This search varies the biaxial strain in the (001) plane for Nb6C5 (C2/m) until its density comes within 0.02 g/cm³ of 7.61 g/cm³. Each run uses SevenNet-l3i5 in SevenNet 0.13.0. Runs are possible only at -2.4, -1.2, 0, +1.2 and +2.4 %.

A run at 0 % opens the search with 7.50 g/cm³. With the value too low, the search turns to -2.4 %, because stretching a crystal usually lowers its density. The run gives 7.70 g/cm³. A linear estimate places the target at about -1.3 %. Since -1.2 % is the nearest available setting, the next run uses it and gives 7.60 g/cm³. The result is close enough to the target of 7.61 g/cm³. The search stops here.

Here are the runs, listed in the order in which they were carried out.

```json
[
  {"strain (%)": 0, "density (g/cm³)": 7.50},
  {"strain (%)": -2.4, "density (g/cm³)": 7.70},
  {"strain (%)": -1.2, "density (g/cm³)": 7.60}
]
```